Among 11 crystals that contain iodine, we seek one whose maximum zone-centre phonon frequency without LO shift is 295 cm⁻¹, within 30 cm⁻¹. Calculations with MACE-MPA-0 in MACE check the candidates one at a time.

Here are the candidates with their mean atomic mass, which is already known.

| candidate | mean atomic mass (u) |
|---|---|
| Ba2NiI2Cl4 (I4/mmm) | 80.99 |
| K2TaI6 (Fm-3m) | 113.39 |
| KPb2IO6 (Fm-3m) | 67.64 |
| NaNdBiI (P4/mmm) | 125.78 |
| Co2CuP2I2 (F-43m) | 71.02 |
| KIO4 (F-43m) | 38.33 |
| Cs2SnI6 (Fm-3m) | 127.33 |
| Sc2PI3 (P4/mmm) | 83.60 |
| Li4H3IO3 (P2_1/m) | 18.70 |
| Sr2AgIO6 (Fm-3m) | 50.60 |
| Li6Se2ICl (P4/mmm) | 36.19 |

The choice follows a trend seen in earlier results for crystals that contain iodine. In these crystals, the maximum zone-centre phonon frequency without LO shift mostly falls as the mean atomic mass rises. A higher mean atomic mass usually means a lower maximum zone-centre phonon frequency without LO shift.

1. We start with Cs2SnI6. The result is 148 cm⁻¹.
2. To bring the value up, we need a lower mean atomic mass. K2TaI6 has 113.39 u and gives 150 cm⁻¹.
3. Too low. Sc2PI3 has a lower mean atomic mass, namely 83.60 u, so it comes next. It gives 233 cm⁻¹.
4. Draw a straight line through the last two points. It reaches the target at a mean atomic mass of roughly 61.35 u. KPb2IO6, at 67.64 u, is the closest match left. It gives 717 cm⁻¹.
5. Fitting a straight line to the last two results gives a mean atomic mass of about 81.56 u. So Ba2NiI2Cl4 is next, at 80.99 u. Its result is 295 cm⁻¹.

That is close enough to 295 cm⁻¹. The search among the crystals ends here.